A search among crystals that contain boron for a given bulk modulus

We searched among 12 crystals that contain boron for one with a bulk modulus of 237.2 GPa, within 10.0 GPa, calculating the bulk modulus with SevenNet-l3i5 in SevenNet for one candidate at a time. The candidates and their volume per atom, taken from earlier calculations, are summarised in the following table.

\begin{tabular}{lrr}
\hline
candidate & structure & volume per atom (Å³) \\
\hline
Nb4BPO2 & P-3m1 & 12.4 \\
B3AsP2 & Cmc2\_1 & 12.4 \\
FeNiMo4B4 & C2/m & 10.4 \\
Pt2BC2 & I4/mmm & 10.9 \\
Cr8BC3 & P422 & 9.1 \\
TiV3Mn4B4 & Amm2 & 9.7 \\
Co5B2 & C2/c & 9.2 \\
Sr2MgB2S6 & C2/m & 21.4 \\
AlBN2 & R3m & 8.4 \\
B4SbP3 & Amm2 & 13.2 \\
CoNi2RuB4 & Pm & 8.6 \\
LiSiBSe4 & I-4 & 22.6 \\
\hline
\end{tabular}

Among crystals that contain boron, earlier results indicate that a larger volume per atom is mostly accompanied by a lower bulk modulus. This relation was used to select the next candidate.

For the first candidate, TiV3Mn4B4, we obtain a bulk modulus of 260.8 GPa. As the value lies above the target, the search continued with Pt2BC2, which has a larger volume per atom of 10.9 Å³ and gives 258.2 GPa. Going by a linear estimate through the last two results, the target lies at a volume per atom near 20.6 Å³. Among the remaining crystals, Sr2MgB2S6 is closest with 21.4 Å³, and it gives 39.2 GPa. The value falls short of the target, and we therefore selected Nb4BPO2, whose volume per atom of 12.4 Å³ is smaller. Its calculation gives 239.3 GPa. This crystal is therefore the one sought, and the search ended after four runs.